This search looked for the biaxial strain in the (001) plane that brought the density of MgAlMo4 (C2/m) to 7.308 g/cm³, within 0.020 g/cm³, using PET-OMat-S calculations in UPET 0.3.1. Runs were possible only at -2.4, -1.2, 0, +1.2 and +2.4 %.

A first run was made at +2.4 %, giving 7.220 g/cm³.

The value so far was too low. Since stretching a crystal usually lowers its density, the next run used +1.2 %, which gave 7.314 g/cm³.

The result matched the target of 7.308 g/cm³ within the tolerance, and no further runs were made.

Between the runs, interpolation gave about +1.28 % as the setting for exactly 7.308 g/cm³.